A search was made for the biaxial strain in the (0001) plane that brought the in-plane stress of Ru6SiGe2 (P-6) to -4.2 GPa, within 0.4 GPa, using calculations with PET-OMAD-S in UPET. The calculations were restricted to -1, -0.5, +0.5 and +1 %, and no other settings were available.

At +1 %, the initial calculation yielded 3.5 GPa.
The current value was too high, and because more stretching needs more tensile stress, the search turned to the side this implied. At +0.5 % the result was 1.9 GPa.
A straight line through the last two results reached the target at about -1.41 %. The nearest available setting was -1 %, which gave -4.2 GPa.
This met the target of -4.2 GPa within the tolerance, and no further runs were made.